Task: find the pressure at which the Sommerfeld coefficient of CsFeSb (P4/nmm) reaches 4.743 mJ/(K²·mol of atoms), within 0.200 mJ/(K²·mol of atoms). We answer this with PBEsol+DMFT calculations in w2dynamics 1.1.5 on the bands of Quantum ESPRESSO 7.5. Before these calculations, the structures were relaxed with a different method, PBEsol. The DMFT results are for the paramagnetic state at 600 K. The available settings are 0, 2, 4 and 8 GPa. No other values can be used.

We start at 0 GPa. The result is 7.478 mJ/(K²·mol of atoms). The result of the first run, at an end setting, is too high. This leaves settings on one side only. So 2 GPa is the next choice. It gives 5.514 mJ/(K²·mol of atoms). The last step went the right way, but not far enough. We go further, to 8 GPa. This gives 4.306 mJ/(K²·mol of atoms). From the last two runs, a straight line points to about 5.8 GPa. We use 4 GPa, the nearest available setting. The result is 4.806 mJ/(K²·mol of atoms). The result is within the tolerance. The search is done.